# Solving for the strain along [010] under uniaxial stress at which LiZnSb (P6_3mc) reaches a target uniaxial stress

The question is at which strain along [010] under uniaxial stress the uniaxial stress of LiZnSb (P6_3mc) reaches -1.0 GPa. A tolerance of 0.2 GPa is allowed. Calculations with LDA in VASP answer it. We can run the calculation at -2.4, -1.2, +1.2 and +2.4 %, and at no other setting.

First run: at -2.4 %, the value is -2.1 GPa. The value so far is too low. We know that more stretching needs more tensile stress. The next setting is therefore +1.2 %. It gives 1.0 GPa. From the last two runs, a straight line gives about -1.1 %. We take -1.2 %, the nearest setting. It returns -1.0 GPa. That lies within the tolerance. The search took three runs.